Search over share of S replaced by Se for a target mean nearest-neighbour distance of Na3SbS4 (I-43m)

The question addressed is at which share of S replaced by Se the mean nearest-neighbour distance of Na3SbS4 (I-43m) reaches 2.6006 Å, within 0.0030 Å. This is answered by PBE calculations in the unnamed code. Only the settings 0, 25, 50, 75 and 100 % are available for the runs.

A first run was made at 75 %, giving 2.6181 Å.
The result is too high. Since one run does not show which way to go, a second run was made at 50 %, giving 2.6140 Å.
The next run was made further along, at 25 %, because the last step had not gone far enough. It gave 2.6027 Å.
This agrees with the target of 2.6006 Å within the tolerance. The search is therefore completed, after three runs.